### Searching crystals that contain tantalum for a target density of states near the Fermi level

Which of 14 crystals that contain tantalum has a density of states near the Fermi level of 1.386 states/eV per atom, within 0.040 states/eV per atom? The density of states near the Fermi level is calculated with optB86b-vdW in VASP 6.6.1, one candidate at a time. Values of the mean nearest-neighbour distance for all candidates, known from earlier calculations, are given here.

```
candidate     structure  mean nearest-neighbour distance (Å)
TaCo3        Cu3Au type                               2.5516
TaAg3        Cu3Au type                               2.9165
TaCrN2           P4/mmm                               2.1242
TaWMoP3            P3m1                               2.4722
TaAl2Ni           I-4m2                               2.6816
TaNbMo2            P2/m                               2.7544
Ta2NbCN2           P3m1                               2.2232
TaNb               Cmmm                               2.8505
ZrTaC2           P4/mmm                               2.2772
TaVN2             P-6m2                               2.1157
TaWTeSe3           P3m1                               2.6081
Ta4Al3Ru          Im-3m                               2.7648
HfTa3Si2Ge2          Pm                               2.5887
Ta5Mo3           P4/mmm                               2.7665
```

Earlier data on crystals that contain tantalum show a tendency that helps here. Those with a larger mean nearest-neighbour distance mostly also have a higher density of states near the Fermi level, and the next candidate is chosen accordingly.

1. The first calculation, for TaAg3, gives a density of states near the Fermi level of 1.830 states/eV per atom.
2. Because this is too high, we try TaWTeSe3, which has a smaller mean nearest-neighbour distance (2.6081 Å), and obtain 0.601 states/eV per atom.
3. The last two points, on a straight line, reach the target at a mean nearest-neighbour distance near 2.8051 Å. The nearest candidate still untried is Ta5Mo3 (2.7665 Å), which gives 0.895 states/eV per atom.
4. Because this is too low, we try TaNb, which has a larger mean nearest-neighbour distance (2.8505 Å), and obtain 1.414 states/eV per atom.

The search ends with this crystal, after four runs.